The aim is to find the share of Co replaced by Ni at which VCo2Sn (Heusler) has a volume per atom of 13.756 Å³, within 0.005 Å³. The volume per atom is calculated with MACE-MPA-0 in MACE. Runs are possible only at the following settings: 0, 62.5, 75 and 100 %.

Starting point: 100 %, with a result of 13.828 Å³. Because the starting setting lies at the edge of the range and its result is too high, the remaining settings all lie on one side. Of these, 62.5 % is run next and yields 13.754 Å³.

The result matches 13.756 Å³ within the tolerance. The search ends here. By interpolation, the value would equal 13.756 Å³ exactly at about 63.5 %.